Adjustment of biaxial strain in the (010) plane to reach a specified mean nearest-neighbour distance for SrAg4PbO4 (C2)

A target mean nearest-neighbour distance of 2.131 Å for SrAg4PbO4 (C2), within 0.001 Å, is approached by varying the biaxial strain in the (010) plane, with each run computed using PBE in the unnamed code. The search was confined to the discrete settings -3, -1.5, 0, +1.5 and +3 %.

A value of 2.139 Å results from the initial calculation at 0 %. −3 % was tried next, because the value so far was too high and stretching a crystal usually moves its atoms apart. It gave 2.125 Å. A linear estimate from the last two runs places the target near −1.7 %, so the closest available setting, −1.5 %, is used next and yields 2.131 Å. The search is concluded at −1.5 %, where 2.131 Å meets the target. Three runs were performed in total.